Calculations with UPET 0.3.1 at the PET-MAD-S 1.6 level were carried out candidate by candidate to find which of 9 crystals that contain boron has a maximum zone-centre phonon frequency without LO shift of 1009 cm⁻¹ within 20 cm⁻¹. The previously known mean atomic masses of the candidates are collected in the following table.

| candidate | mean atomic mass (u) |
|---|---|
| RuB2 (Pmmn) | 41 |
| B5SbP4 (Imm2) | 30 |
| NbZn2BAs4 (I-4) | 67 |
| HfTiB2 (Pmc2_1) | 62 |
| AlBSbN (Pmm2) | 43 |
| B8PN7 (Cm) | 13 |
| Al2BN3 (I-4m2) | 18 |
| Al3InB2N6 (P3m1) | 25 |
| Ga2B3Sb2N3 (Cm) | 46 |

In earlier results for crystals that contain boron, crystals with a higher mean atomic mass mostly had a lower maximum zone-centre phonon frequency without LO shift, which guides the selection here.

1. For the first candidate, HfTiB2, the calculation gives 693 cm⁻¹.
2. As the result is too low, B5SbP4 was taken next because of its lower mean atomic mass, 30 u, and it gives 795 cm⁻¹.
3. Being too low, this led us to a candidate with a lower mean atomic mass, namely B8PN7 (13 u), for which the calculation gives 1185 cm⁻¹.
4. On a linear estimate from the two most recent results, the target corresponds to a mean atomic mass near 21 u. The closest remaining candidate is Al2BN3, at 18 u. Its result is 1015 cm⁻¹.

This matches the target of 1009 cm⁻¹ within the tolerance, so this crystal is the one in question.